The aim is to find, among 8 crystals that contain palladium, a crystal whose mean nearest-neighbour distance is 2.820 Å to within 0.040 Å. Candidates are calculated one after another using r2SCAN+rVV10 in VASP 6.6.1. For all candidates, the mean atomic mass is available in advance, as follows.

| candidate | structure | mean atomic mass (u) |
|---|---|---|
| HfPdTe4 | P2/m | 132.55 |
| PdTe2 | CdI2 type | 120.54 |
| PdSe2 | CdI2 type | 88.12 |
| PdH12N6O4 | C2/m | 11.59 |
| PdS2 | Pbca | 56.85 |
| Na2PdI6 | I4/mmm | 101.53 |
| Co3PdPt2O6 | C2/m | 64.11 |
| PdPb2 | I4/mcm | 173.61 |

Among crystals that contain palladium, a higher mean atomic mass has in earlier results mostly gone together with a larger mean nearest-neighbour distance. The search makes use of this tendency. PdH12N6O4 is calculated first. Its mean nearest-neighbour distance is 1.119 Å. The last value being too low, HfPdTe4 follows, with a higher mean atomic mass of 132.55 u. It returns 2.770 Å. The result is too low, so a crystal with a higher mean atomic mass is taken next: PdPb2, with a mean atomic mass of 173.61 u. It gives 2.952 Å. The search ends without a match. Based on the results so far and the rule guiding the search, the wanted crystal should have a mean atomic mass between 132.55 u and 173.61 u, yet none of the untried candidates falls in that range. The closest result was that of HfPdTe4, at 2.770 Å.